**Identifying a crystal with a prescribed mean nearest-neighbour distance among crystals of space group P3m1**

The goal was to identify which of 12 crystals of space group P3m1 has a mean nearest-neighbour distance of 2.48 Å to within 0.02 Å. For this purpose, the mean nearest-neighbour distance was calculated with PET-MAD-S 1.6 in UPET 0.3.1, one candidate after another.

For all candidates, the mean atomic mass is available in advance and is summarized below.

| candidate | mean atomic mass (u) |
|---|---|
| Ga4Sb3As | 89.9 |
| Hf2GeSnC2 | 95.4 |
| Ge11Sn | 76.5 |
| AlGaBi2 | 128.7 |
| GaSb3As4 | 91.8 |
| Y2Nb2SeSN4 | 53.1 |
| ZrSi5Ge6 | 55.6 |
| HfTa4NbC6 | 88.9 |
| CuAgCl2 | 60.6 |
| Ga3SbPN | 62.7 |
| AlGa2As2P | 57.9 |
| AlGa2In3As6 | 80.0 |

The choice of candidates was guided by earlier results for crystals of space group P3m1, in which a higher mean atomic mass mostly goes together with a larger mean nearest-neighbour distance.

The search started with Ga4Sb3As, whose mean nearest-neighbour distance comes out as 2.58 Å. As the value lies above the target, the search continued with Ge11Sn, which has a lower mean atomic mass of 76.5 u and gives 2.48 Å. This candidate is accordingly the crystal in question, which brought the search to an end.